Calculations at the optB88-vdW level in CP2K 2026.2 are used here to find, one by one, which of 10 films with (110) faces has an ionisation energy of 4.891 eV, within 0.070 eV.

Each candidate's band gap, taken from earlier calculations, appears in the following table.

```
candidate	crystal structure	film	band gap (eV)
YIrC2(110)	Amm2	8.5 Å	0.3
SrPbF4(110)	–	8 Å, Pb at the surface	4.5
SrF2(110)	–	8 Å, Sr at the surface	5.6
ZnSnAs2(110)	I-42d	8.3 Å	0.5
SnS(110)	Pnma	7.6 Å	1.2
CdO(110)	zinc blende	7.3 Å	0.6
Ta2O5(110)	Cmmm	11.1 Å	2.4
PtI2(110)	P2_1/c	10.3 Å	0.5
SrCaF4(110)	–	8 Å, Ca at the surface	5.7
BaSrF4(110)	–	8 Å, Ba at the surface	5.1
```

Among films with (110) faces, a larger band gap has mostly gone with a higher ionisation energy in earlier results, and the choice here follows this.

For the first candidate, SrF2(110), the ionisation energy comes out at 6.763 eV. Too high. Next is SnS(110), whose band gap of 1.2 eV is smaller, with a result of 5.213 eV. Next, YIrC2(110) is chosen, since its band gap of 0.3 eV lies nearest to the 0.3 eV given by a straight line through the last two results. It gives 3.927 eV. Joining the last two results by a straight line gives a band gap of about 1.0 eV. CdO(110), with 0.6 eV, is nearest among those left and yields 5.951 eV. Since the result is above the target, ZnSnAs2(110) is chosen next for its smaller band gap of 0.5 eV. Its result is 4.906 eV. This crystal is the one that was looked for, and the search ends here.